The aim is to find, among 11 crystals that contain rhodium, one with a volume per atom of 15.4 Å³ to within 0.1 Å³. Each candidate is calculated in turn with LAK in VASP. The mean atomic masses of the candidates, known in advance, are:

```
candidate	structure	mean atomic mass (u)
Al3NiRhIr	P3m1	72.5
Al4Ni3Rh	Im-3m	48.4
Al3NiPtRh	P3m1	72.9
Rh7Sn	Fm-3m	104.9
Li2ScRhO4	P-3m1	28.2
Al3Ni2Rh	P-3m1	50.2
Rh3Si2	P-3m1	73.0
TiRh	CsCl type	75.4
HfRhSi	P-62m	103.2
AlRh	CsCl type	64.9
Li2GaRh	F-43m	46.6
```

Earlier results for crystals that contain rhodium show that those with a higher mean atomic mass mostly have a larger volume per atom. This guides the choice of candidates.

The first candidate is AlRh, and its volume per atom comes out as 13.6 Å³. Too low. The next choice is HfRhSi, whose mean atomic mass of 103.2 u is higher, and its result is 16.0 Å³. This is too high, so the next candidate has a lower mean atomic mass: TiRh, with 75.4 u. It gives 15.4 Å³. With this, the crystal that was looked for is found.